The biaxial strain in the (001) plane required for a set minimum direct gap in Si3SnO8 (Immm)

Exercise: at which biaxial strain in the (001) plane does the minimum direct gap of Si3SnO8 (Immm) reach 6.0 eV, within 0.1 eV? We answer this with HSE06@PBE calculations in GPAW. All structures had been relaxed with PBE before these calculations were made. Consider only -3, -2, -1 and 0 %, since runs at any other setting are not possible here.

Start with 0 %. The result is 5.2 eV. The first value is too low, and it was obtained at an end of the range. Only one direction is left. Setting -2 % gives 5.8 eV.

Drawing a straight line through the last two results puts the target near -2.7 %. The closest setting available is -3 %. It gives 6.0 eV. The tolerance is satisfied, and the search is complete.